This section searches 10 crystals of space group P-43m that contain sulfur for a volume per atom of 19.46 Å³, within 0.50 Å³. Calculations are done individually with GPAW, using LDA.

The mean atomic mass of each candidate is already known and is listed below.

| candidate | mean atomic mass (u) |
|---|---|
| Cd4TeS3 | 84.18 |
| VCu3S4 | 46.23 |
| Hg4Se3S | 133.92 |
| Cd4Te3S | 108.06 |
| Be4SeS3 | 26.40 |
| Be4Se3S | 38.13 |
| Hg4TeS3 | 128.27 |
| TaAu3S4 | 112.51 |
| NbAg3S4 | 68.09 |
| Hg4SeS3 | 122.19 |

The selection uses a trend from earlier results for crystals of space group P-43m that contain sulfur: where the mean atomic mass is higher, the volume per atom is mostly larger. Be4SeS3 is calculated first and gives 14.49 Å³. Below target. Next is NbAg3S4, with a higher mean atomic mass (68.09 u). Result: 24.81 Å³. A linear estimate from the last two results gives a mean atomic mass of roughly 46.48 u. The closest remaining candidate is VCu3S4 (46.23 u), with a result of 18.12 Å³. The search ends without a match. Based on the results so far and the selection rule, the wanted crystal should have a mean atomic mass between 46.23 u and 68.09 u, but none of the remaining candidates falls in that range. The closest result was that of VCu3S4, at 18.12 Å³.